Which of 11 crystals of space group Pm-3m has a density of 2.28 g/cm³, within 0.20 g/cm³? Calculations with r2SCAN in GPAW, one candidate at a time, can find out. The table below lists the mean atomic mass of each candidate, known beforehand.

```
candidate  mean atomic mass (u)
Y3GaC                        70
Sc3InN                       53
Y3TlC                        97
Y3InC                        79
LaAl6                        43
SrCd3F8                      48
Ba3BiN                      127
Na3LiCl4                     27
Y3AlC                        61
Pb4TeSe3                    149
Sr3PbO                       97
```

A useful pattern holds for crystals of space group Pm-3m in earlier results: a higher mean atomic mass mostly comes with a higher density. First up is Y3TlC, with a result of 6.80 g/cm³. Too high, then. Next is Na3LiCl4, whose mean atomic mass of 27 u is lower, and it yields 2.17 g/cm³. That matches the target of 2.28 g/cm³, so this crystal is the one sought.